In this example we had 12 crystals of three elements and wanted to find one with a density of 6.0 g/cm³, within 0.2 g/cm³. We calculated the density with PET-MAD-S 1.6 in UPET, one candidate at a time. The mean atomic mass of each candidate was known beforehand and is listed below.

| candidate | mean atomic mass (u) |
|---|---|
| Cs2SiTe4 (P-1) | 114.9 |
| GaPO4 (C222_1) | 27.4 |
| Sc3CoC4 (Immm) | 30.2 |
| Sc3Al2N5 (Immm) | 25.9 |
| TaNbP2 (Imm2) | 84.0 |
| TiAl2Cu (P4/mmm) | 41.3 |
| Sc2ZnPd (Heusler) | 65.4 |
| Li2CuAs (Heusler) | 38.1 |
| ZnCd3Se4 (Cm) | 89.8 |
| NbMoAs2 (P-3m1) | 84.7 |
| Ga6BSb7 (R3m) | 91.5 |
| Al7GaP8 (R3m) | 31.6 |

We used a trend seen in earlier results for crystals of three elements: those with a higher mean atomic mass mostly had a higher density. This guided which candidate we picked.

The search started with NbMoAs2. The calculation gave 8.3 g/cm³.

We were above the target. Following the rule of thumb, we tried TiAl2Cu, whose mean atomic mass of 41.3 u is lower. The result was 4.8 g/cm³.

A straight line through the last two results gave about 56.2 u for the mean atomic mass we needed. The closest candidate still available was Sc2ZnPd, at 65.4 u, and it gave 6.0 g/cm³.

Its result fell within the tolerance of the target, and we ended the search after three runs.